# How the biaxial strain in the (0001) plane is chosen to give In2AsP (R3m) a wanted volume per atom

The task is to find the biaxial strain in the (0001) plane at which In2AsP (R3m) has a volume per atom of 29.07 Å³, within 0.10 Å³. For this, calculations are made with PBE in Quantum ESPRESSO. Calculations can be run only at the following settings: -2.4, -1.2, 0, +1.2 and +2.4 %.

At 0 %, the first run gives 28.04 Å³. A value that is too low has been obtained. As stretching a crystal usually gives it more volume, the next run is made at +2.4 %. This run yields 29.02 Å³. The difference from the target, 29.07 Å³, is now within the tolerance, so the search can be ended.